**Identifying a crystal with a target ionisation energy among films with (001) faces**

The task was to identify which of 12 films with (001) faces has an ionisation energy of 5.65 eV within 0.10 eV. The ionisation energy was computed successively for individual candidates with PBEsol in VASP. Earlier calculations provide the mean nearest-neighbour distance for all candidates, as summarised below.

```
candidate       crystal structure                     film  mean nearest-neighbour distance (Å)
TiMoN2O2(001)                C2/m                   12.6 Å                                1.840
ScInO3(001)                  C2/m                   13.1 Å                                2.077
Na3Li2Cl5(001)                  –  14 Å, Li at the surface                                2.605
SnSe(001)               rock salt                    8.9 Å                                2.878
SnTe(001)               rock salt                   15.7 Å                                3.026
SiGeO4(001)                P2_1/c                    9.4 Å                                1.732
CoSbS(001)                  P2_13                   11.5 Å                                2.284
LaScO3(001)                  Pnma                    8.5 Å                                2.111
AgReO4(001)                I4_1/a                    5.7 Å                                1.859
Ba2PbO4(001)               I4/mmm                   19.9 Å                                2.298
CdSe2O5(001)                 C2/c                   10.4 Å                                1.775
TaSeN(001)                 P2_1/c                    5.6 Å                                2.110
```

Earlier results for films with (001) faces show that those with a larger mean nearest-neighbour distance mostly have a lower ionisation energy. This trend was used to guide the choice among the candidates.

The calculation for SiGeO4(001), taken first, gives 7.18 eV. With the value above the target, the search moved to CoSbS(001), a crystal with a larger mean nearest-neighbour distance (2.284 Å), which gives 4.72 eV. Fitting a straight line to the last two points, the target corresponds to a mean nearest-neighbour distance near 2.075 Å. ScInO3(001), at 2.077 Å, is the nearest candidate left and yields 6.49 eV. Linear estimation from the two most recent results points to a mean nearest-neighbour distance of about 2.175 Å. Among the remaining crystals, LaScO3(001), with 2.111 Å, is closest and gave 5.68 eV. This crystal thus satisfies the target of 5.65 eV within the tolerance and is the one sought.